This section searches 11 films with (010) faces for one whose electron affinity equals 3.837 eV, allowing a deviation of 0.090 eV. Each candidate is calculated separately in VASP 6.6.1 with PBEsol. The band gap of each candidate is known from earlier calculations and is listed in the following table.

```
candidate         crystal structure    film  band gap (eV)
Ga4InAs2P3(010)                  Cm   5.9 Å           0.27
InTe(010)                      C2/m   8.8 Å           0.51
Ga4InSb2As3(010)                 Cm   4.2 Å           1.22
Sc3AlInN5(010)                 Imm2   9.0 Å           0.86
TaVCdO6(010)                     Cm   3.7 Å           2.65
GaAlN2(010)                      Cm   6.3 Å           2.32
ScInN2(010)                  Pna2_1   3.5 Å           1.78
Ga3InN4(010)                     Cm   8.2 Å           1.14
Ga6As5P(010)                     Cm  11.9 Å           0.84
Li2HfO3(010)                   C2/c   4.5 Å           2.18
Al6As5P(010)                     Cm   6.0 Å           0.29
```

As earlier results for films with (010) faces show, those with a larger band gap mostly have a smaller electron affinity, and this relationship informs the order in which candidates are examined. As the first candidate, GaAlN2(010) is calculated, yielding an electron affinity of 3.620 eV. This value is too low, so a crystal with a smaller band gap is considered next: Li2HfO3(010), whose band gap is 2.18 eV. It gives 2.676 eV. The value obtained for Li2HfO3(010) moved in the wrong direction, indicating that the band gap is not all that governs the result. Since the result falls short of the target, the next candidate is chosen with a smaller band gap. This is Ga3InN4(010), with a band gap of 1.14 eV, and its calculation yields 4.504 eV. A linear estimate from the last two results puts the target near a band gap of 1.52 eV. The closest remaining candidate is ScInN2(010) (1.78 eV), which yields 2.760 eV. A straight line through the last two results places the target at a band gap of about 1.38 eV. Of the remaining candidates, Ga4InSb2As3(010) comes nearest, with 1.22 eV, and it gives 3.800 eV. The result matches the target of 3.837 eV within the tolerance, so this crystal is identified as the one sought.